## Finding the biaxial strain in the (110) plane that gives SnO2 (rutile) the minimum direct gap we want

We run FLEUR with WC on SnO2 (rutile) and change the biaxial strain in the (110) plane until the minimum direct gap lands on 0.307 eV, within 0.030 eV. We don't relax the structures in these runs. That step uses PBE, a different method, and happens first. Here the calculations cover -2.4, -1.2, 0 and +1.2 % and no other settings.

We begin with −2.4 %, which gives 0.998 eV. Starting at an end of the range, we get a value that is too high. That leaves one direction to search in. 0 % comes next and gives 0.539 eV.

The linear estimate from the last two runs puts the target at about +1.2 %. So we go to +1.2 %, the nearest setting we have, which gives 0.314 eV. We now hit 0.307 eV within the tolerance, which finishes the search after three runs.

The table below lists every run from above, in the order we ran them.

```
strain (%)  minimum direct gap (eV)
−2.4                          0.998
0                             0.539
1.2                           0.314
```